## Strain along [100] under uniaxial stress required for a target uniaxial stress in SiGe2Sn3N8 (Pm)

The question here is at which strain along [100] under uniaxial stress the uniaxial stress of SiGe2Sn3N8 (Pm) reaches 1.926 GPa, within 0.200 GPa. Calculations with PBE in VASP are used to answer it. Runs are possible at -1.5, -0.75, +0.75 and +1.5 % and at no other setting.

We start at +0.75 %, which gives 0.977 GPa. So far the result is too low. It is known that more stretching needs more tensile stress, and this points to +1.5 % as the next setting. That run gives 1.949 GPa. This is within the tolerance, so the search ends here after two runs.